Among 11 crystals that contain palladium, we look for one with a maximum atomic spin moment of 0.7 μB, within 0.1 μB. We calculate candidates one by one with PBE in VASP.

From earlier calculations, each candidate has the following density of states near the Fermi level:

```
candidate           DOS within 0.2 eV of the Fermi level (states/eV per atom)
Fe2Pd3Pt3 (P-4m2)                                                        1.04
FePdIr6 (P4/mmm)                                                         1.35
FePdPt (P3m1)                                                            0.79
Ni2Pd (CdI2 type)                                                        1.69
CoPd (C2/m)                                                              1.20
Co4PdPt (R-3m)                                                           1.10
Mn2Ni3Pd3N2 (P4mm)                                                       0.66
Fe2CoPd (Cmmm)                                                           0.89
FeNiPdPt (Cmmm)                                                          1.04
MnFeNiPd (Ama2)                                                          1.02
Fe2Pd (Fmmm)                                                             0.88
```

For crystals that contain palladium, earlier results link a higher density of states near the Fermi level to a smaller maximum atomic spin moment in most cases. We let this steer the search.

1. We begin the search with Fe2Pd3Pt3 and obtain 3.3 μB.
2. We need a lower value, so we choose Ni2Pd, with a higher density of states near the Fermi level of 1.69 states/eV per atom. Its result is 0.7 μB.

With this crystal the search is complete after two runs, since it is the one we are looking for.